# Adjusting the strain along [0001] under uniaxial stress to obtain a given density in Ge3N4 (P6_3/m)

The aim here is to find the strain along [0001] under uniaxial stress that gives Ge3N4 (P6_3/m) a density of 4.91 g/cm³ within 0.01 g/cm³. All calculations were done with PBE in VASP. Only -1.5, 0, +1.5 and +3 % can be used as settings.

A first run at 0 % results in 4.99 g/cm³. At this point the result was too high. It is known that stretching a crystal usually lowers its density, so the next run used +1.5 % and gave 4.95 g/cm³. A straight line through the last two runs reaches the target at about +3.0 %. The nearest available setting is +3 %, which gives 4.91 g/cm³. That is close enough to the target of 4.91 g/cm³, and no further runs were needed.